Among 11 crystals that contain calcium, the workflow seeks one with a band gap within 0.200 eV of 6.300 eV, calculating the band gap with evGW0@r2SCAN in VASP 6.6.1 for one candidate at a time. Geometries were relaxed with r2SCAN in a preceding step. The mean atomic mass is available for all candidates beforehand:

| candidate | structure | mean atomic mass (u) |
|---|---|---|
| BaCaZr2O6 | P4/mmm | 46 |
| CaMgC2O6 | R-3 | 18 |
| CaCdC2O6 | R-3 | 27 |
| CaZrN2 | R-3m | 40 |
| Ca2AlAgS4 | I-42m | 43 |
| BaCaHf2O6 | P4/mmm | 63 |
| CaZnC2O6 | R-3 | 23 |
| Ca3HfSnO7 | I4mm | 44 |
| CaO | rock salt | 28 |
| Ca2MgSe3 | P-3m1 | 57 |
| BaCaSn2O6 | P4/mmm | 51 |

Within crystals that contain calcium, candidates with a higher mean atomic mass have mostly shown a smaller band gap in earlier results, which directs the selection. Run 1: CaZnC2O6, giving 7.687 eV. Next, with a higher mean atomic mass: CaO (28 u), giving 6.361 eV. This crystal is the one sought, and the search ends.